# Biaxial strain in the (10-10) plane as a route to a target mean nearest-neighbour distance in SiGe (R-3m)

The aim is to find the biaxial strain in the (10-10) plane at which SiGe (R-3m) has a mean nearest-neighbour distance of 2.431 Å, within 0.001 Å. Each run is a PBE calculation in CP2K 2026.2. The search is limited to the settings 0, +1, +2 and +3 %, since runs are possible there and nowhere else.

The first setting is 0 %, and it gives 2.420 Å. The current result is too low, and stretching a crystal usually moves its atoms apart. The search therefore continues with +1 %, which gives 2.430 Å. That meets the target within the tolerance, so the search finishes with two runs.